We look for a volume per atom of 38.4 Å³, within 1.0 Å³, among 12 crystals that contain hydrogen. The volume per atom is calculated with PBE+D3 in CP2K, one candidate at a time. For each candidate we already know the mean atomic mass. The table lists it.

\begin{tabular}{lrr}
\hline
candidate & structure & mean atomic mass (u) \\
\hline
GaH3 & Fd-3m & 18.2 \\
GaCuH4O4 & P2/m & 20.1 \\
Rb3HI2 & P4/mmm & 85.2 \\
CsCdH3 & cubic perovskite & 49.7 \\
Li2H2SeO5 & P2\_1 & 17.5 \\
LiAs2HO6 & R32 & 25.4 \\
Cu4HN & P-43m & 44.9 \\
Na5PH2 & P4/mmm & 18.5 \\
Rb5PH2 & P4/mmm & 57.5 \\
CaGaSnH & P3m1 & 57.4 \\
CaH2 & fluorite & 14.0 \\
LiGaH4O4 & P2/m & 14.5 \\
\hline
\end{tabular}

Earlier results for crystals that contain hydrogen link the two properties: a higher mean atomic mass mostly comes with a larger volume per atom. This holds for crystals that contain hydrogen, and we use it to guide the choice.

The first candidate is GaCuH4O4. Its volume per atom comes out as 8.8 Å³. This is too low, so we go to a crystal with a higher mean atomic mass. That is Rb3HI2, with 85.2 u. Its result is 49.5 Å³. That is too high. So next we pick a crystal with a lower mean atomic mass: Rb5PH2, at 57.5 u. It gives 38.5 Å³. So the search ends here, after three runs. This is the crystal we wanted.